**Picking a crystal from crystals of space group R3c by its bulk modulus**

Which of 12 crystals of space group R3c had a bulk modulus of 79.08 GPa, within 6.00 GPa? To find out, we calculated the bulk modulus of one candidate at a time, using PBEsol in VASP 6.6.1.

Earlier calculations had given us the formation energy for each candidate. The table below lists them.

| candidate | formation energy (eV/atom) |
|---|---|
| AlGaSe3 | -0.6104 |
| Au3PS3 | -0.0495 |
| Au3AsS3 | -0.0618 |
| AlInO3 | -2.3622 |
| ZrCdO3 | -2.5248 |
| AlGaO3 | -2.5495 |
| LiTaO3 | -2.7912 |
| AlGaS3 | -0.8337 |
| CdTiO3 | -2.3344 |
| YInO3 | -2.6425 |
| ScGaO3 | -2.7631 |
| GaInO3 | -1.7882 |

Among crystals of space group R3c, a higher formation energy had mostly gone together with a lower bulk modulus in earlier results. This pattern helped us decide which candidate to try.

The first candidate was ZrCdO3, and its bulk modulus came out as 176.66 GPa.

The last value was too high, so we looked for a higher formation energy. With -0.8337 eV/atom, AlGaS3 fit, and it gave 99.17 GPa.

From a linear estimate through the last two points, the target lay near a formation energy of -0.3953 eV/atom. The nearest candidate left was AlGaSe3, with -0.6104 eV/atom. Its result was 77.75 GPa.

The value lay within the tolerance, so this crystal was the one, and the search was complete after three runs.